## Crystals of space group R-3m that contain bismuth: picking one by its lattice parameter a

Out of 10 crystals of space group R-3m that contain bismuth, we look for one with a lattice parameter a of 4.5406 Å, within 0.0100 Å, and compute the lattice parameter a one candidate at a time with vdW-DF-C09 in SIESTA.

For each candidate, the mean atomic mass is already known. Here it is:

| candidate | mean atomic mass (u) |
|---|---|
| NaBiSe2 | 97.48 |
| TlBiSe2 | 142.83 |
| Bi2Sb2S3 | 108.24 |
| GeBi2Te4 | 143.00 |
| CsBiSe2 | 124.96 |
| Bi | 208.98 |
| Bi2Te3 | 160.15 |
| LiBiSe2 | 93.47 |
| Bi2Sb2Se3 | 128.34 |
| Bi2Se3 | 130.97 |

We lean on a trend from earlier results. In crystals of space group R-3m that contain bismuth, the ones with a higher mean atomic mass mostly show a larger lattice parameter a, and that tells us where to look.

The first candidate is Bi2Te3, which gives 4.4196 Å. Since we're below the target, we try Bi, with its higher mean atomic mass of 208.98 u. It gives 4.5406 Å. Here we find it: this is the crystal we are after.